### Searching over the strain along [010] under uniaxial stress for a wanted volume per atom of CuAg2Sn (Pm)

The volume per atom of CuAg2Sn (Pm) depends on the strain along [010] under uniaxial stress. We look for the strain along [010] under uniaxial stress that gives 17.29 Å³, within 0.01 Å³. For this we run PET-MAD-S 1.6 calculations in UPET. The calculations can be done only at -1.6, -0.8, 0, +0.8 and +1.6 %.

The first setting tried is 0 %. It yields 17.32 Å³. The result so far is too high. We know that stretching a crystal usually gives it more volume. So the next run uses −0.8 %. It gives 17.29 Å³. This result matches 17.29 Å³ within the tolerance. So the search is complete.